Tuning the density of SiO2 (P6_322) through the share of Si replaced by Ge

To find where the density of SiO2 (P6_322) equals 2.1 g/cm³ within 0.1 g/cm³, we vary the share of Si replaced by Ge and calculate each setting with PBE in CP2K. We compute this quantity only at 0, 25, 50, 75 and 100 %.

We start at 100 % and obtain 3.2 g/cm³.
The search starts at one end of the range, where the value turns out too high. The remaining settings all lie on one side, and the run with 50 % returns 2.7 g/cm³.
Since the step points in the right direction but is too small, the next run is at 25 %. It yields 2.4 g/cm³.
The straight line through the two most recent points crosses the target at roughly 0 %. Running at 0 %, as close as the settings allow, gives 2.1 g/cm³.
The value at 0 %, 2.1 g/cm³, satisfies the target, so we stop after four runs.

The following table collects every run in the order we carried it out.

| share replaced (%) | density (g/cm³) |
|---|---|
| 100 | 3.2 |
| 50 | 2.7 |
| 25 | 2.4 |
| 0 | 2.1 |